# Finding a wanted band gap among crystals that contain oxygen

Among 14 crystals that contain oxygen, you look for a band gap of 4.71 eV, with a tolerance of 0.20 eV. The calculations run one by one in the unnamed plane-wave code with PBEsol.

The table gives the mean atomic mass, already known, for every candidate.

```
candidate  structure  mean atomic mass (u)
Sr4P2O        I4/mmm                    61
Ti2O3         P2_1/m                    29
LaNbO4        I4_1/a                    49
ZrO2       cotunnite                    41
Zn2SnO4         Imma                    45
Zn2SnO4       spinel                    45
Pb3O4           Pbam                    98
Ba3ZnN2O      P4/mmm                    74
MgO             Amm2                    20
SiO2          P6_222                    20
Zr2O        P6_3/mmc                    66
LaNiO3          R-3c                    49
SiO2          C222_1                    20
Li2MnO3         C2/m                    19
```

For crystals that contain oxygen, previous calculations show that mean atomic mass and band gap mostly move in opposite directions. A higher mean atomic mass thus points to a smaller band gap, and we choose accordingly. The first candidate is LaNbO4, and its band gap comes out as 4.20 eV. Since the value falls short of the target, Zn2SnO4 (spinel) comes next, with a lower mean atomic mass of 45 u. It gives 0.44 eV. With Zn2SnO4 (spinel), the value moves the wrong way. The mean atomic mass does not tell the whole story, so you keep searching. To raise the value, you take MgO, with a lower mean atomic mass (20 u), and obtain 4.62 eV. MgO meets the target with 4.62 eV, after three runs.